The aim is to find, among 12 crystals of space group P2/m, one with a formation energy of -0.23 eV/atom, within 0.04 eV/atom. Candidates are calculated one after another with rev-vdW-DF2 in VASP 6.6.1.

The mean atomic mass of every candidate is known beforehand:

| candidate | mean atomic mass (u) |
|---|---|
| ZrSnSe4 | 87.64 |
| MnCdCl4 | 51.52 |
| VPtS4 | 62.38 |
| TaPtS4 | 84.05 |
| MoSnSe4 | 88.42 |
| GeBiSbTe4 | 130.54 |
| CuWSe4 | 93.88 |
| PdPtSe4 | 102.90 |
| PtReTe4 | 148.62 |
| NbPtS4 | 69.37 |
| NbPtTe2S2 | 101.22 |
| ZrTiSe4 | 75.83 |

Earlier results for crystals of space group P2/m show that those with a higher mean atomic mass mostly have a higher formation energy. This guides the choice of the next candidate. First comes NbPtTe2S2, with a formation energy of -0.49 eV/atom. That is too low, so the next candidate has a higher mean atomic mass: GeBiSbTe4, with 130.54 u. It gives -0.15 eV/atom. That is too high, so the next candidate has a lower mean atomic mass: PdPtSe4, with 102.90 u. It gives -0.34 eV/atom. Given the rule of the search and the results of three runs, the wanted mean atomic mass should be between 102.90 u and 130.54 u. No candidate that has not yet been tried has a value in that span, so the search ends without a match. The best result was -0.15 eV/atom, for GeBiSbTe4.